The task was to identify which of 10 films that contain gallium has a band gap of 2.64 eV within 0.09 eV. The band gap was computed successively for individual candidates with PBE in VASP.

The mean nearest-neighbour distance of each candidate, known from earlier calculations, is listed in the following table.

```
candidate        crystal structure                    film  mean nearest-neighbour distance (Å)
GaInSb2(11-20)                P3m1                   9.1 Å                                2.724
Al3GaAs3P(010)                  Cm                  10.0 Å                                2.414
AlGaO3(0001)                   R-3                   8.9 Å                                1.873
GaIn2Sb2As(100)               Imm2                   8.9 Å                                2.625
Ga4As3P(11-20)                 R3m                   6.0 Å                                2.435
AlGa2P3(11-20)                P3m1                   9.7 Å                                2.360
GaInN2(010)                 Pmc2_1                   5.9 Å                                1.976
GaIr2Pb(11-20)               P-6m2                   7.9 Å                                2.554
Ga2O3(0001)                      –  9 Å, Ga at the surface                                1.899
GaBiO3(001)                   C2/m                   6.9 Å                                2.057
```

For films that contain gallium, earlier results indicate that the band gap is mostly smaller where the mean nearest-neighbour distance is larger. The search made use of this relation. The first candidate, GaIr2Pb(11-20), gives a band gap of 0.00 eV. To raise the result, we selected a crystal with a smaller mean nearest-neighbour distance: Ga2O3(0001), at 1.899 Å. Its calculation yields 2.61 eV. This agrees with the target of 2.64 eV within the tolerance, so this crystal is the one sought, identified after two runs.